In this section I look for the pressure that brings the mean nearest-neighbour distance of AgSbTeO (P3m1) to 2.4268 Å, within 0.0008 Å, with calculations done in VASP at the PBE+D3(BJ) level. Only the settings 0, 2, 4 and 6 GPa were available for the runs.

At 4 GPa, the first calculation gives 2.4290 Å.

It is known that pressure usually brings the atoms closer together. As the current value was too high, this pointed towards 6 GPa, and that run returned 2.4271 Å. Since this result lies within the tolerance, the search was complete after two runs.